Searching crystals that contain aluminium for a given minimum direct gap

Out of 13 crystals that contain aluminium, which one has a minimum direct gap of 4.576 eV, within 0.100 eV? We calculate minimum direct gap one candidate at a time with LDA in SIESTA. Here is the formation energy of each candidate, from earlier calculations:

| candidate | formation energy (eV/atom) |
|---|---|
| Al5As3P2 (R3m) | -0.53 |
| AlB7P8 (Imm2) | 0.21 |
| AlGaCu2Se4 (I-4) | -0.49 |
| LiAlNCl (R3m) | -1.72 |
| AlSiSe (R-3m) | -0.50 |
| YAlN2 (R-3m) | -1.88 |
| Ga3AlN4 (Cm) | -1.20 |
| Al6AsN5 (P31m) | -1.52 |
| AlGaIn4P6 (Cm) | -0.29 |
| Sc2AlN3 (P-3m1) | -2.28 |
| AlB2PN2 (Cm) | -0.76 |
| Y2ScAlO6 (R3) | -3.90 |
| Al5Sb2As2P (R3m) | -0.33 |

Looking at earlier results for crystals that contain aluminium, we see that a higher formation energy usually comes with a smaller minimum direct gap. That tells us where to look. We start with Ga3AlN4, and its minimum direct gap comes out at 2.689 eV. Since the result is below the target, we pick Sc2AlN3 with its lower formation energy of -2.28 eV/atom. That gives 1.698 eV. So Sc2AlN3 took us further from the target, even though formation energy said otherwise. Formation energy is only a rough guide, and the search continues. Since the result is below the target, we pick Y2ScAlO6 with its lower formation energy of -3.90 eV/atom. That gives 4.639 eV. This crystal fits, and the search ends after three runs.